Search of films with (100) faces for a set value of ionisation energy

This section records a search among 11 films with (100) faces for one with an ionisation energy of 9.284 eV, with a tolerance of 0.100 eV. Candidates are calculated one after another with PBEsol using Quantum ESPRESSO. The geometries were taken from an earlier relaxation with PBE. The following table lists the band gap of the candidates, drawn from calculations carried out earlier.

| candidate | crystal structure | film | band gap (eV) |
|---|---|---|---|
| RbAlF4(100) | P4/mbm | 10.4 Å | 5.95 |
| Al5As2P3(100) | – | 8 Å, As at the surface | 1.28 |
| HfNF(100) | Pmn2_1 | 5.0 Å | 2.16 |
| Cd3TeSeS(100) | Imm2 | 4.4 Å | 1.59 |
| CdSO4(100) | Pmn2_1 | 13.2 Å | 2.66 |
| CO2(100) | P4_12_12 | 8.2 Å | 5.00 |
| SiO2(100) | rutile | 12.7 Å | 4.53 |
| CaSc2CO2(100) | I4/mmm | 3.9 Å | 0.57 |
| Al2O3(100) | – | 12 Å, Al at the surface | 4.22 |
| SrZrO3(100) | Pnma | 11.8 Å | 3.58 |
| HfO2(100) | P4_2/nmc | 10.8 Å | 3.89 |

For films with (100) faces, previous results indicate that the band gap and the ionisation energy tend to rise together, a larger band gap mostly accompanying a higher ionisation energy. The next candidate is chosen with this in mind.

The search starts with Cd3TeSeS(100), which gives 5.428 eV. This is too low, so the next candidate has a larger band gap: CO2(100), with 5.00 eV. It gives 9.332 eV. This is the crystal sought, as its value is close enough to 9.284 eV.